The target is a density of 9.288 g/cm³ ± 0.008 g/cm³ for TaNbAsP (Imm2). The required biaxial strain in the (100) plane is found from PBE runs in Quantum ESPRESSO. Calculations are available only at -0.5, 0, +0.5 and +1 %.

Starting at 0 % gives 9.392 g/cm³. Because stretching a crystal usually lowers its density, a value that is too high points to +1 %. It gives 9.283 g/cm³. This is within tolerance of the target, and no further runs are needed.